The volume per atom of YSc4N5 (Immm) as a function of share of Sc replaced by Al

We ask at which share of Sc replaced by Al the volume per atom of YSc4N5 (Immm) reaches 9.717 Å³, within 0.100 Å³. PET-MAD-S 1.6 calculations in UPET answer this. Calculations are available only at 0, 25, 50, 75 and 100 %.

The first run, at 75 %, gives 10.357 Å³.

The result is too high. To find the direction, we run at 100 % and obtain 9.671 Å³.

The tolerance is met, and the search ends here.

Interpolated, the setting for exactly 9.717 Å³ is about 98.3 %.